Selection by elastic constant C12 within a set of crystals of four elements

The aim was to find, among 10 crystals of four elements, a crystal whose elastic constant C12 equals 31.62 GPa to within 2.00 GPa. Each candidate was calculated in turn using Stillinger-Weber in LAMMPS.

The volume per atom of each candidate, as obtained in earlier calculations, appears in the table below.

```json
[
  {"candidate": "Hg6TeSeS4", "structure": "P3m1", "volume per atom (Å³)": 26.81},
  {"candidate": "Zn3CdTeS3", "structure": "P3m1", "volume per atom (Å³)": 23.30},
  {"candidate": "Cd6TeSeS4", "structure": "P3m1", "volume per atom (Å³)": 26.66},
  {"candidate": "Cd3HgTeSe3", "structure": "P3m1", "volume per atom (Å³)": 29.12},
  {"candidate": "Zn6TeSeS4", "structure": "P3m1", "volume per atom (Å³)": 22.02},
  {"candidate": "Zn4TeSeS2", "structure": "I-42m", "volume per atom (Å³)": 22.83},
  {"candidate": "ZnCdHgS3", "structure": "P3m1", "volume per atom (Å³)": 23.09},
  {"candidate": "ZnCd4Te4Se", "structure": "I-4m2", "volume per atom (Å³)": 31.49},
  {"candidate": "Zn4CdTeSe4", "structure": "R3m", "volume per atom (Å³)": 24.77},
  {"candidate": "Zn2Hg3Te4Se", "structure": "R3m", "volume per atom (Å³)": 30.15}
]
```

Among crystals of four elements, earlier results show that a larger volume per atom generally goes with a lower elastic constant C12. This trend guided the choice of candidates.

The first candidate, Zn4CdTeSe4, gave an elastic constant C12 of 55.77 GPa. Since the value was too high, Cd3HgTeSe3 was calculated next, its volume per atom of 29.12 Å³ being larger. The result was 32.38 GPa. The calculation for Cd3HgTeSe3 gave 32.38 GPa, which satisfies the target of 31.62 GPa. In total, two runs were required.